# Finding the biaxial strain in the (10-10) plane that gives SrGaSiH (P3m1) the wanted volume per atom

Our question is this: which biaxial strain in the (10-10) plane brings the volume per atom of SrGaSiH (P3m1) to 17.52 Å³, to within 0.07 Å³? To find out, we run calculations with PBEsol+D3 in SIESTA. We can only run the calculations at the following settings: -2.4, -1.2, 0, +1.2 and +2.4 %. Values in between are not available.

The calculation at 0 % comes first and gives 17.87 Å³.
Our result is too high, so we need to move the setting. We know that stretching a crystal usually gives it more volume. That points us to -2.4 %, which gives 17.21 Å³.
The linear estimate from the last two runs is about -1.3 %. The closest setting we can use is -1.2 %, which gives 17.54 Å³.
This falls within the tolerance, so the search is finished.